# Adjusting the biaxial strain in the (100) plane until MgSiAs2 (I-42d) has the wanted volume per atom

The question is at which biaxial strain in the (100) plane the volume per atom of MgSiAs2 (I-42d) reaches 22.55 Å³, within 0.06 Å³. I answer it with HSE06 calculations in VASP 6.6.1. I can run the calculations at -4.5, -3, -1.5 and 0 % and at no other settings.

The first run, at 0 %, gives 23.32 Å³. At this point the result is too high, and stretching a crystal usually gives it more volume. That points to −1.5 %, and the run there gives 22.95 Å³.

Going by a straight line through the last two points, the target lies at about −3.1 %. So I take −3 %, the nearest setting, which gives 22.55 Å³. It falls within the tolerance, which ends the search after three runs.